Matching a required effective electron mass among crystals that contain aluminium

Which of 15 crystals that contain aluminium has an effective electron mass of 1.084 mₑ, within 0.040 mₑ? The effective electron mass is calculated with r2SCAN in VASP 6.6.1 for one candidate at a time.

From earlier calculations, the minimum direct gaps of the candidates are as follows.

```
candidate          minimum direct gap (eV)
AlB4As4N (R3m)                       1.343
AlGaIn3P5 (Imm2)                     1.563
Al5GaN6 (Amm2)                       3.425
Al2GaAs2P (P3m1)                     1.884
AlGa3In2N6 (P31m)                    1.672
LuAlO3 (P6_3/mmc)                    4.559
AlCdSbSe (R3m)                       0.883
LiAlC (P6_3/mmc)                     2.167
ScAl3N4 (Pm-3m)                      2.584
Al2GaInSbAs3 (P1)                    0.800
Al7Sb4As3 (Cm)                       1.370
AlInO3 (R32)                         3.539
Y2AlGa3N6 (Cm)                       2.189
KAlC2O6 (R-3)                        5.683
AlGaIn2P4 (P-4m2)                    1.752
```

Earlier results for crystals that contain aluminium show that those with a larger minimum direct gap mostly have a larger effective electron mass. This relation guides the choice among the candidates.

First, Al2GaAs2P is calculated. Its effective electron mass comes out as 0.337 mₑ.

The result is too low. The next candidate therefore has a larger minimum direct gap: LuAlO3, at 4.559 eV, which gives 0.383 mₑ.

The value falls short of the target, so the search moves to a larger minimum direct gap, taking KAlC2O6 (5.683 eV). Its result is 1.272 mₑ.

Taken together, the results and the rule that guided the search place the wanted crystal at a minimum direct gap between 4.559 eV and 5.683 eV. None of the candidates not yet computed falls in this interval, so the search ends without a match. The closest result is that of KAlC2O6, at 1.272 mₑ.